Among 8 crystals of three elements, we look for one with an electronic permittivity of 5.827 within 0.200, calculating candidates one at a time with LDA in Quantum ESPRESSO 7.5. The structures had been relaxed with PBEsol before these calculations.

The table lists the band gap of each candidate from previous calculations.

| candidate | band gap (eV) |
|---|---|
| Ca2AsCl (P3m1) | 1.548 |
| K2PdCl4 (P4/mmm) | 1.466 |
| NaNO3 (R-3c) | 2.944 |
| Al4AsP3 (P-4m2) | 1.260 |
| Al4AsP3 (I-42m) | 1.280 |
| GaAl3N4 (Pm-3m) | 1.703 |
| MgZnO2 (P4/mmm) | 1.602 |
| NaSbO3 (R-3) | 2.726 |

Since earlier results for crystals of three elements show that a larger band gap mostly goes with a lower electronic permittivity, the choice follows this trend.

1. The first candidate, NaSbO3, gives 3.382.
2. Since the result is too low, we turn to a smaller band gap and take GaAl3N4 (1.703 eV). It gives 5.766.

This result is within tolerance of the target, so this is the crystal sought.